What we set out to find was the strain along [001] under uniaxial stress that brought the transverse strain of CoNiCu4Sn2 (Amm2) to 0.92 % within 0.09 %, using SevenNet-l3i5 calculations in SevenNet. Only the settings -2.4, -1.2, +1.2 and +2.4 % are admissible for the calculations.

We started at −1.2 % and got 0.45 %. Since a crystal that is stretched in one direction usually shrinks across it, and our value was too low, we went to −2.4 % next. It came out at 0.93 %. That fell inside the tolerance, and we were done after two runs.